### Search over strain along [0001] under uniaxial stress for a target transverse strain in AlAs (wurtzite)

We looked for the strain along [0001] under uniaxial stress at which AlAs (wurtzite) has a transverse strain of -0.150 %, to within 0.040 %, using rSCAN in VASP. The possible settings were -2, -1, +1 and +2 %, and runs were restricted to these.

A first run was made at +2 % and gave -0.340 %. Because a crystal that is stretched in one direction usually shrinks across it and the last result was too low, the next setting followed directly: -1 %. Its run gave 0.187 %.

Drawing a straight line through the last two results put the target near +0.9 %. The closest setting we could use was +1 %. It gave -0.173 %. The value was within the tolerance, so we stopped after three runs.

The following table lists the runs in the order in which they were done.

```
strain (%)  transverse strain (%)
2                          -0.340
-1                          0.187
1                          -0.173
```